The task is to find, among 15 crystals that contain vanadium, one with a maximum zone-centre phonon frequency without LO shift of 260.82 cm⁻¹ within 20.00 cm⁻¹. The maximum zone-centre phonon frequency without LO shift is calculated with PET-OMat-S in UPET, candidate by candidate.

Earlier calculations give the following volume per atom for the candidates:

```
candidate,volume per atom (Å³)
Ti3VSi3Ge (Pm),14.814
Nb2VRe (P2/m),16.161
Nb2VMoSi8 (P4/mmm),14.035
Nb3VP4 (Pmm2),15.552
VReSi4 (C2/m),12.920
VN (WC type),8.612
BaHfV2O7 (Imma),12.558
VMnO4 (Cmmm),10.038
YVAs4 (Pmn2_1),18.929
BaSrZrVO6 (F-43m),13.561
BaV2C2 (P4mm),18.368
V2AlC (R3m),12.030
NbV3C4 (Pm-3m),9.715
TiVW (Imma),16.106
Hf3V2CN4 (R-3m),10.676
```

In earlier results for crystals that contain vanadium, the maximum zone-centre phonon frequency without LO shift is mostly lower where the volume per atom is larger. This is used to pick candidates.

Run 1, Nb3VP4: 410.64 cm⁻¹. Too high. We move to a larger volume per atom and take BaV2C2 (18.368 Å³), which gives 674.98 cm⁻¹. BaV2C2 goes against the expected trend and lands further from the target, so more than volume per atom matters here. The search continues. Since the value is too high, we pick YVAs4, whose volume per atom is larger at 18.929 Å³. The result is 257.07 cm⁻¹. This crystal is therefore the one looked for. Search complete after three runs.